To find the biaxial strain in the (001) plane at which Al5NiAg2 (Pmm2) had a density of states near the Fermi level of 0.352 states/eV per atom, within 0.004 states/eV per atom, a series of PBEsol calculations was run in VASP. Runs could be performed only at -2.4, -1.2, 0, +1.2 and +2.4 %.

At 0 %, the first run gave 0.360 states/eV per atom. Too high a value had been obtained, and with only one run the direction was unclear. At +2.4 %, the second run gave 0.319 states/eV per atom.

The target lay between the results at 0 % and +2.4 %, so the next run was made at +1.2 %, which gave 0.338 states/eV per atom. Although the target of 0.352 states/eV per atom fell between the results for the neighbouring settings 0 % and +1.2 %, both missed it by more than the tolerance. The best of them was 0 %, which gave 0.360 states/eV per atom. A linear estimate put the target at about +0.4 %.

For reference, the runs were gathered in the following table in chronological order.

| strain (%) | DOS within 0.2 eV of the Fermi level (states/eV per atom) |
|---|---|
| 0 | 0.360 |
| 2.4 | 0.319 |
| 1.2 | 0.338 |